### Protocol: finding a chosen maximum zone-centre phonon frequency without LO shift within a set of crystals that contain silicon

Target: a maximum zone-centre phonon frequency without LO shift of 872.00 cm⁻¹, within 20.00 cm⁻¹, among 14 crystals that contain silicon. Method: SevenNet-0 in SevenNet, one candidate per run. The table below summarises the volume per atom for each candidate, taken from earlier calculations.

```
candidate          volume per atom (Å³)
ZrHfSiGeO8 (Imm2)                 10.88
CoRuSiGe (P4mm)                   12.40
ZrNiSi2 (Pmn2_1)                  14.43
NiPdSiGe (Pmc2_1)                 14.26
NbSi7C8 (Cm)                      10.92
Si2GeSnO8 (P2/m)                   9.62
Hf2Si3N5 (I4/mmm)                 10.01
Si7Ge4Pb (Cm)                     23.18
ZrVIrSi2 (I-4m2)                  15.54
ZrSi2GeO8 (Pm)                     9.66
Si3GeSnC3 (R3m)                   14.09
LaNiHgSi (Cmmm)                   20.95
Ta2VRu3Si3 (Amm2)                 14.60
Ni4Si3Ge (Pm)                     12.56
```

In earlier results for crystals that contain silicon, those with a larger volume per atom mostly had a lower maximum zone-centre phonon frequency without LO shift. This trend is used to decide which candidate to try next.

Candidate 1 is NiPdSiGe, giving 316.23 cm⁻¹. The value is too low, so the search turns to a smaller volume per atom: ZrSi2GeO8, at 9.66 Å³, gives 862.68 cm⁻¹. That is within the tolerance, so this is the crystal the search was meant to find.